## Screening crystals that contain aluminium by volume per atom

The question was which of 13 crystals that contain aluminium has a volume per atom of 17.06 Å³, within 0.50 Å³. The volume per atom had to be calculated with r2SCAN in VASP for one candidate at a time. For all candidates the mean atomic mass was already available, as follows:

| candidate | structure | mean atomic mass (u) |
|---|---|---|
| MgAlHC | P4/mmm | 16.1 |
| Y6AlGaC2 | Fm-3m | 65.4 |
| AlAgSe2 | R-3m | 73.2 |
| AlGaIn4Sb2As4 | P3m1 | 91.6 |
| LiAl3 | I4/mmm | 22.0 |
| Al2Cl3F3 | Fmmm | 27.2 |
| Zn3AlAs2P | P-6m2 | 57.7 |
| AlGaBiN | Pmm2 | 79.9 |
| Al2GaSb2P | Imm2 | 66.4 |
| Zr10AlGaSb6 | P-31m | 96.6 |
| AlIn2P3 | Imm2 | 58.3 |
| Al5BP6 | P3m1 | 27.6 |
| Al4GaSb4As | Cm | 74.0 |

In earlier results for crystals that contain aluminium, the mean atomic masses and volumes per atom mostly rise together, a higher mean atomic mass going with a larger volume per atom. I used this when choosing among the candidates. The first calculation, for Al4GaSb4As, gave 27.97 Å³. As the value was too high, I moved to LiAl3, whose mean atomic mass of 22.0 u is lower. It gave 15.98 Å³. On a straight line through the two latest results, the target corresponds to a mean atomic mass of about 26.7 u. Among the remaining crystals, Al2Cl3F3 is closest at 27.2 u. It gave 17.20 Å³. The search can stop here, as this crystal matches the target value, 17.06 Å³.